Target: a volume per atom of 20.6 Å³, within 0.1 Å³, from a pool of 10 crystals of space group P-3m1 that contain sulfur. Each run covers one candidate, using PET-OMAD-S in UPET.

The table below lists the mean atomic mass of each candidate, which is already known.

<table>
<tr><th>candidate</th><th>mean atomic mass (u)</th></tr>
<tr><td>Nb2BiAsS4</td><td>74.74</td></tr>
<tr><td>Nb2BiPS4</td><td>69.25</td></tr>
<tr><td>Nb2BiSbS4</td><td>80.60</td></tr>
<tr><td>TaNbPb2S4</td><td>102.06</td></tr>
<tr><td>Cd3SeS2</td><td>80.05</td></tr>
<tr><td>Nb4CS2N</td><td>57.72</td></tr>
<tr><td>Ge6SeS5</td><td>56.25</td></tr>
<tr><td>GeSn2S3</td><td>67.70</td></tr>
<tr><td>CdPb2S3</td><td>103.83</td></tr>
<tr><td>MgPb2S3</td><td>89.15</td></tr>
</table>

Earlier results for crystals of space group P-3m1 that contain sulfur show that those with a higher mean atomic mass mostly have a larger volume per atom. This guides the choice of candidates.

1. First up is Nb4CS2N: 13.2 Å³.
2. Too low. Moving to a higher mean atomic mass, we try CdPb2S3 (103.83 u) and get 23.6 Å³.
3. The linear estimate from the last two results is a mean atomic mass of about 90.53 u. MgPb2S3, with 89.15 u, is nearest among those left and gives 22.8 Å³.
4. The value lies above the target. Next is Nb2BiAsS4, whose mean atomic mass of 74.74 u is lower, and it gives 19.9 Å³.
5. A straight line through the last two results puts the target at a mean atomic mass of about 78.22 u. Of the candidates left, Cd3SeS2 comes nearest with 80.05 u, and it gives 20.6 Å³.

With this result, the crystal that was looked for is found after five runs.